This section finds the biaxial strain in the (11-20) plane that gives Zn3SeS2 (P3m1) a volume per atom of 20.6 Å³, within 0.1 Å³. All runs used PBE+D3(BJ) as implemented in CP2K. Only -2.4, -1.2, 0 and +1.2 % are available as settings for the runs.

At −1.2 %, the result is 20.3 Å³. The current result is too low. Because stretching a crystal usually gives it more volume, the search moved to +1.2 %, which gave 21.0 Å³. The linear estimate is −0.2 %. The nearest setting we can use is 0 %. It gives 20.6 Å³. The result is close enough to 20.6 Å³, so no further runs were needed.